Identification among crystals of space group P3m1 that contain nitrogen of a crystal with a given maximum instantaneous d-shell moment

This entry records the search for a crystal, among 9 crystals of space group P3m1 that contain nitrogen, with a maximum instantaneous d-shell moment of 0.42 μB, within 0.02 μB. The maximum instantaneous d-shell moment is calculated with PBEsol+DMFT in w2dynamics, one candidate at a time. The crystal structures had been relaxed with r2SCAN before these calculations were performed. DMFT describes the paramagnet at 600 K.

The following table lists the maximum lasting d-shell moment of the candidates, taken from previous calculations.

| candidate | max. lasting moment of a d shell (μB) |
|---|---|
| ZrHf2VN4 | 0.55 |
| HfNbAlN3 | 0.11 |
| ZrHfVN3 | 1.76 |
| Nb2V2CN3 | 0.23 |
| ZrHfRuN3 | 0.04 |
| HfCuN2 | 0.02 |
| Ta2V2CN | 0.19 |
| Nb2W2CN3 | 0.08 |
| TiCoN2 | 0.65 |

Among crystals of space group P3m1 that contain nitrogen, earlier results indicate that a larger maximum lasting d-shell moment mostly goes with a larger maximum instantaneous d-shell moment. The choice of candidates follows this trend.

For the first candidate, Ta2V2CN, the calculation yields 1.85 μB.

Too high, so HfCuN2 is tried next, with a smaller maximum lasting d-shell moment of 0.02 μB. Its result is 0.42 μB.

This lies within the tolerance around the target of 0.42 μB, so this crystal is the one sought. The search required two runs.